## Mg2TiGeO6 (R3): minimum direct gap against biaxial strain in the (0001) plane

At what biaxial strain in the (0001) plane does the minimum direct gap of Mg2TiGeO6 (R3) reach 3.184 eV, within 0.004 eV? To be settled by PBE calculations in VASP. We are restricted to -0.5, 0, +0.5 and +1 %. Any other setting cannot be run.

First run at 0 %: 3.210 eV. Since the value is too high and one run cannot show the trend, a run at -0.5 % follows. It gives 3.236 eV.

From a linear estimate the target lies at about +0.50 %. The run at +0.5 %, as near as is available, gives 3.183 eV. That meets the target of 3.184 eV within tolerance. No further runs needed.